The aim is to locate the thickness of a film with (110) faces for which the mean nearest-neighbour distance of BeSnAs2 (I-42d) comes to 2.344 Å within 0.002 Å, using r2SCAN in the unnamed plane-wave code. The calculations can only be done at 4, 7.9, 11.9 and 15.8 Å, not at values in between.

A first calculation at 7.9 Å comes out at 2.327 Å.

The result lies below the target, and a second run at 15.8 Å is needed to see which way the value moves. It comes out at 2.343 Å.

This is close enough to the target of 2.344 Å, and the search ends after two runs.